Calculations with HSE06@PBE in GPAW 26.7.0 are used to find the pressure at which the minimum direct gap of YGa2N3 (Cm) equals 2.475 eV within 0.020 eV. The crystal structures were relaxed beforehand with PBEsol. The available settings are 0, 2.5, 5 and 7.5 GPa. No other setting can be run.

The search begins at 2.5 GPa, with a result of 2.533 eV. The value is too high. One run gives no direction, so the next run is at 0 GPa, giving 2.441 eV. No available setting meets the tolerance. The target of 2.475 eV falls between the results of the adjacent settings 0 GPa and 2.5 GPa, with 0 GPa the closer at 2.441 eV. By linear interpolation the target would be reached at about 0.9 GPa.